Setting the biaxial strain in the (001) plane for a target mean nearest-neighbour distance in AlB3As4 (P-43m)

Which biaxial strain in the (001) plane brings the mean nearest-neighbour distance of AlB3As4 (P-43m) to 2.124 Å, give or take 0.002 Å? Runs with RPBE+D3 in VASP settle it. The available runs cover -4.5, -3, -1.5 and 0 % and nothing in between.

At 0 %, the first calculation yields 2.172 Å. It is known that stretching a crystal usually moves its atoms apart. With the current value too high, the search moves to -1.5 % and obtains 2.156 Å. The last two results, joined by a straight line, suggest about -4.5 %. At -4.5 %, the nearest setting on offer, the value is 2.124 Å. The value meets the target of 2.124 Å within the tolerance. The search is complete after three runs.